Among 8 crystals that contain silicon, which one reaches a band gap of 3.2 eV, within 0.1 eV? We calculate the band gap with LAK in VASP, candidate by candidate. Structure relaxation was done separately, with PBE. The candidates and their known mean atomic mass:

<table>
<tr><th>candidate</th><th>mean atomic mass (u)</th></tr>
<tr><td>HfSiO4 (P-4m2)</td><td>45</td></tr>
<tr><td>SiGe2Sn (P3m1)</td><td>73</td></tr>
<tr><td>Zr2HfWSi4 (Pm)</td><td>82</td></tr>
<tr><td>TiPtSi2 (Pmn2_1)</td><td>75</td></tr>
<tr><td>ZrSi4GeN8 (R3m)</td><td>28</td></tr>
<tr><td>ZrHfSi2O8 (I-4m2)</td><td>38</td></tr>
<tr><td>SiO2 (fluorite)</td><td>20</td></tr>
<tr><td>PdPtSi (half-Heusler)</td><td>110</td></tr>
</table>

The trend holds within crystals that contain silicon. Earlier results link a higher mean atomic mass to a smaller band gap in most cases. So the mean atomic mass guides the choice. We start with ZrHfSi2O8. The result is 5.3 eV. The result is too high. SiGe2Sn has a higher mean atomic mass, namely 73 u. It comes out at 0.0 eV. The linear estimate from the last two results is a mean atomic mass of about 52 u. Among the remaining candidates, HfSiO4 is nearest, with 45 u. The result is 3.2 eV. That crystal meets the target of 3.2 eV. The search ends after three runs.